**Search among crystals that contain zirconium for a specified band gap**

For 12 crystals that contain zirconium, the task is to find one whose band gap equals 1.649 eV within 0.100 eV, by calculating the band gap of single candidates in Quantum ESPRESSO with LDA. Prior to these calculations, the structures had been relaxed using r2SCAN+D3(BJ).

For guidance, the mean atomic mass of every candidate, known in advance, is tabulated below.

```
candidate	structure	mean atomic mass (u)
ZrMo2O8	C2/m	37.37
ZrHf2S6	P-31m	71.17
Zr2Se3S	Cm	75.24
ZrSe2	I4_1/amd	83.06
ZrHfS4	C2/m	66.33
ZrSn3S8	P-3m1	58.65
ZrNCl	R-3m	46.89
ZrPt2S6	P-31m	74.86
ZrI4	P-43m	119.76
Zr4Te5S3	Cm	91.59
ZrSnSe4	P-3m1	87.64
ZrHfSnTe6	P3m1	128.22
```

In earlier results for crystals that contain zirconium, the mean atomic mass and the band gap mostly move in opposite directions: a higher mean atomic mass goes with a smaller band gap. This trend is used in selecting the next candidate.

1. A first calculation for ZrMo2O8 gave a band gap of 2.895 eV.
2. Since the value was above the target, ZrHf2S6 was tried next, with a higher mean atomic mass of 71.17 u. The result was 0.855 eV.
3. A straight line through the last two results put the target at a mean atomic mass of about 58.01 u. Of the remaining candidates, ZrSn3S8 came nearest (58.65 u) and gave 0.475 eV.
4. The value obtained for ZrSn3S8 runs counter to the rule of thumb, indicating that the mean atomic mass is not all that matters. The search is therefore continued. To bring the value up, the next pick had a lower mean atomic mass. It was ZrNCl, whose mean atomic mass was 46.89 u, and the result was 1.711 eV.

The target of 1.649 eV is thereby met within the tolerance, and this crystal is identified as the one sought.